**Screening crystals of space group Pm-3m that contain nitrogen by density**

Among 13 crystals of space group Pm-3m that contain nitrogen, we look for one with a density of 10.6 g/cm³, within 0.2 g/cm³. The density is calculated for one candidate at a time with PBE in VASP 6.6.1. The following table shows the mean atomic mass of each candidate, a property available before the search begins.

```
candidate  mean atomic mass (u)
Al3InN4                    31.5
Sc3AlN                     35.2
YTi3N4                     36.1
Ti3InN4                    39.3
Sc4C3N                     28.7
Fe4N                       47.5
Mg3CdN                     39.9
Lu3InN                    130.7
Gd3InN                    120.1
Sr3SbN                     79.7
VCo3N                      48.3
Ca3SbN                     51.2
Ba3SbN                    109.6
```

The choice of candidates is guided by what earlier results show for crystals of space group Pm-3m that contain nitrogen: a higher mean atomic mass usually comes with a higher density.

1. The calculation for VCo3N, the first candidate, gives 7.6 g/cm³.
2. This is too low, so the next candidate should have a higher mean atomic mass: Ba3SbN, with 109.6 u. It gives 5.4 g/cm³.
3. The result for Ba3SbN moved away from the target, against the rule of thumb, so the mean atomic mass is not all that counts. The search goes on. To bring the value up toward the target, we take Lu3InN, with a higher mean atomic mass of 130.7 u. Its result is 10.6 g/cm³.

This result is within the tolerance, and so this crystal is the answer to the search.